For Al2CuIr (P4/mmm), the aim is to find the pressure at which the maximum zone-centre phonon frequency without LO shift comes to 425.61 cm⁻¹, within 1.00 cm⁻¹, using PBEsol calculations in GPAW. Only the settings 0, 2, 4 and 8 GPa were available for the runs.

The first run, at 0 GPa, gives 395.95 cm⁻¹. Because the opening run already used the outermost setting and came out too low, the search could move in one direction only. The next run used 4 GPa, with the result 411.30 cm⁻¹.

According to a linear estimate from the last two runs, the target lies near 7.7 GPa. The closest available setting, 8 GPa, gives 425.42 cm⁻¹. Since this result is close enough to the target of 425.61 cm⁻¹, the search ends.